# Finding the thickness of a film with (110) faces that gives Ca (fcc) the density of states near the Fermi level we want

We run CP2K with PBE+D3(BJ) on Ca (fcc) and change the thickness of a film with (110) faces until the density of states near the Fermi level lands on 1.29 states/eV per atom, within 0.01 states/eV per atom. The runs are limited to 5.8, 9.6, 13.5 and 17.4 Å, and nothing in between.

We start at 5.8 Å and get 1.50 states/eV per atom.

Starting at an end of the range, we get a value that is too high. That leaves one direction to search in. 9.6 Å comes next and gives 1.36 states/eV per atom.

Good direction, too short a step. We go further, to 13.5 Å, and get 1.29 states/eV per atom.

That falls inside the tolerance around the target, and we are done after three runs.